**Ionisation energy across films that contain oxygen: a screening study**

One candidate at a time, the ionisation energy of 13 films that contain oxygen is calculated with r2SCAN in VASP 6.6.1 until one lies within 0.10 eV of 5.15 eV. For each candidate, the mean nearest-neighbour distance is already known from earlier calculations:

| candidate | crystal structure | film | mean nearest-neighbour distance (Å) |
|---|---|---|---|
| NaReO4(001) | I4_1/a | 8.7 Å | 1.8629 |
| HfSiO4(100) | P-42_1m | 4.5 Å | 1.6820 |
| TaVO5(010) | P2_1/m | 9.3 Å | 1.7866 |
| ZrTiO4(001) | C2/m | 7.2 Å | 1.9325 |
| ZnCdO2(11-20) | P3m1 | 10.1 Å | 1.9906 |
| ScInO3(11-20) | R3m | 5.1 Å | 2.0000 |
| HfO2(100) | P4_2/nmc | 8.8 Å | 2.0432 |
| HfGeO4(010) | Cmmm | 13.3 Å | 1.9174 |
| LaVO4(110) | I4_1/amd | 10.5 Å | 1.8330 |
| Ag2O(111) | Pn-3m | 11.1 Å | 2.0600 |
| CaLaAlO4(100) | I4mm | 9.3 Å | 2.0202 |
| V2O5(010) | Pmmn | 17.4 Å | 1.6977 |
| In2O3(0001) | R-3c | 4.9 Å | 2.0306 |

In earlier results for films that contain oxygen, the ionisation energy is mostly lower where the mean nearest-neighbour distance is larger. This is used to choose the next candidate.

Starting with ZrTiO4(001), the calculation gives 6.44 eV. Too high. Next comes Ag2O(111), whose mean nearest-neighbour distance is larger, at 2.0600 Å, and its result is 5.08 eV. That value lies close enough to 5.15 eV, and this crystal ends the search after two runs.